**The pressure at which Au5HCl4 (I4/mmm) reaches the wanted band gap**

The question was at which pressure the band gap of Au5HCl4 (I4/mmm) reaches 0.303 eV, to within 0.008 eV. I've tried to answer it with r2SCAN+D4 calculations in VASP 6.6.1. For the geometries, I used structures that had been relaxed with r2SCAN+D3(BJ) beforehand. We can run at 0, 1.5, 3 and 4.5 GPa, but not at anything in between or beyond those.

To begin with I did a run at 0 GPa and got 0.217 eV.
The opening run took the setting at one limit of the range and fell short. Every remaining candidate therefore lay on one side, and 1.5 GPa came next, giving 0.242 eV.
A linear estimate from the last two points puts the target at roughly 5.2 GPa, so the next run was at 4.5 GPa, the closest available setting, giving 0.380 eV.
Drawing a straight line through the last two results gives about 2.8 GPa for the target. The closest setting I could use was 3 GPa, and there the result was 0.305 eV.
That falls within the tolerance, so no further runs were needed.